Searching films with (110) faces that contain nitrogen for a given surface energy

I wanted to find, among 11 films with (110) faces that contain nitrogen, one with a surface energy of 1.53 J/m² give or take 0.03 J/m². Each candidate was calculated in turn with PET-OMat-S in UPET.

From earlier calculations I already had the mean nearest-neighbour distance of each candidate:

| candidate | crystal structure | film | mean nearest-neighbour distance (Å) |
|---|---|---|---|
| Sc3InN4(110) | P4/mmm | 9.0 Å | 2.21 |
| ZrN(110) | rock salt | 6.4 Å | 2.16 |
| Ti2CN(110) | P4/mmm | 6.4 Å | 2.10 |
| HfTiCrN3(110) | I4mm | 6.5 Å | 2.07 |
| YScN2(110) | P4/mmm | 16.6 Å | 2.29 |
| Ti2VN3(110) | I4/mmm | 8.3 Å | 2.03 |
| ScN(110) | zinc blende | 5.1 Å | 2.05 |
| WMoN2(110) | I4mm | 4.0 Å | 1.98 |
| Zr2AsN(110) | P4/mmm | 7.6 Å | 2.36 |
| Ge2N2O(110) | Cmc2_1 | 19.7 Å | 1.80 |
| Zr2TiN3(110) | I4/mmm | 4.5 Å | 2.14 |

I chose the next candidate using a trend from earlier results: for films with (110) faces that contain nitrogen, a larger mean nearest-neighbour distance mostly means a lower surface energy. I started with Zr2TiN3(110), which gives 1.18 J/m². That is too low. The next candidate has a smaller mean nearest-neighbour distance. It is ScN(110), at 2.05 Å, and it gives 1.54 J/m². This crystal is the one I was searching for.